## Which pressure gives LuNbO4 (P-4m2) the required mean nearest-neighbour distance

We search for the pressure that brings the mean nearest-neighbour distance of LuNbO4 (P-4m2) to 2.057 Å within 0.001 Å, using PBE in VASP 6.6.1. The setup permits calculations at 0, 5, 10, 15 and 20 GPa and at no other settings.

At 0 GPa, the first run yields 2.068 Å. The current result is too high, and pressure usually brings the atoms closer together. The search therefore tries 5 GPa next and obtains 2.064 Å.

The straight line through the two latest runs hits the target at about 13.8 GPa. We take 15 GPa, the nearest setting, and obtain 2.057 Å. That result meets the tolerance, and the search ends after three runs.